Here we search 15 crystals that contain hafnium for a mean nearest-neighbour distance of 2.08 Å. The tolerance is 0.03 Å. We calculate one candidate after the other with r2SCAN in the unnamed code. For each candidate we already know the mean atomic mass. The table lists it.

```
candidate,structure,mean atomic mass (u)
Hf3CdN4,Pm-3m,88.0
Hf2Ni,I4/mcm,138.6
HfSi2,Cmcm,78.2
Sr2HfGeO6,Fm-3m,52.2
HfMoSi4,P4/mmm,64.5
BaHfTiSnO6,F-43m,57.8
HfAl3,I4/mmm,64.9
Hf2NbN,Cmmm,116.0
Hf2TiN3,P-3m1,74.5
Hf3GeO8,Immm,61.3
HfSnO4,P-3m1,60.2
HfWO4,Cmmm,71.1
Hf2Ti2NbC5,Imm2,60.6
HfTiNbVO8,Cm,41.5
Hf2SiGeSe2,P-4m2,102.6
```

Earlier results for crystals that contain hafnium link the two properties: a higher mean atomic mass mostly comes with a larger mean nearest-neighbour distance. This holds for crystals that contain hafnium, and we use it to guide the choice.

1. We start with Hf2Ti2NbC5. The result is 2.23 Å.
2. This is too high, so we go to a crystal with a lower mean atomic mass. That is HfTiNbVO8, with 41.5 u. Its result is 1.96 Å.
3. From the last two results, a straight line points to a mean atomic mass of roughly 50.0 u. We take Sr2HfGeO6, with 52.2 u, as the closest. It gives 2.09 Å.

The search is over after three runs: this crystal is the one we were looking for.